CoNiPd2 (R3m): finding the share of Co replaced by Pt that gives a chosen lattice parameter a

Goal: find the share of Co replaced by Pt at which CoNiPd2 (R3m) has a lattice parameter a of 2.7051 Å (±0.0030 Å). All runs used PBEsol in the unnamed code. Runs are only available at 0, 25, 50, 75 and 100 %.

A first run at 25 % gives 2.6600 Å.
That falls short, and the direction isn't clear from one run. At 50 % I get 2.6762 Å.
A straight line through the last two runs reaches the target at about 95 %. The nearest available setting is 100 %, which gives 2.7047 Å.
That is within the tolerance, so the search stops here.